Longitudinal speed of sound as a selection criterion for crystals of three elements

From a set of 14 crystals of three elements, a crystal with a longitudinal speed of sound of 6.580 km/s is sought, with a tolerance of 0.100 km/s. The longitudinal speed of sound is computed for one candidate at a time using r2SCAN in the unnamed plane-wave code.

The mean nearest-neighbour distance of each candidate is known from earlier calculations and is listed below.

| candidate | structure | mean nearest-neighbour distance (Å) |
|---|---|---|
| ScPdSb | half-Heusler | 2.75 |
| TiAlIr2 | P4/mmm | 2.66 |
| GdScO3 | Pnma | 2.13 |
| Pb4SeS3 | Pm-3m | 3.02 |
| NbAlC2 | P3m1 | 2.05 |
| InCuTe2 | I-42d | 2.65 |
| Al2AsP | R-3m | 2.56 |
| Lu3AlO6 | R-3 | 2.01 |
| TaW2N3 | P-62m | 2.20 |
| GaIn3N4 | P3m1 | 2.07 |
| Ge3SeS2 | P-3m1 | 2.72 |
| CaTiO3 | cubic perovskite | 2.09 |
| RuPbO3 | cubic perovskite | 2.15 |
| AlInP2 | I-42d | 2.42 |

Earlier results for crystals of three elements show that those with a larger mean nearest-neighbour distance mostly have a lower longitudinal speed of sound. This relation is used to guide the choice of candidates.

1. The first candidate is CaTiO3, whose longitudinal speed of sound comes out as 9.413 km/s.
2. The value lies above the target. The search therefore moves to ScPdSb, whose mean nearest-neighbour distance of 2.75 Å is larger, and obtains 4.977 km/s.
3. From the last two results, a linear estimate indicates a mean nearest-neighbour distance of approximately 2.51 Å. The next candidate is therefore Al2AsP (2.56 Å), with the result 6.631 km/s.

With this result the search is complete after three runs. The crystal matches 6.580 km/s within the tolerance.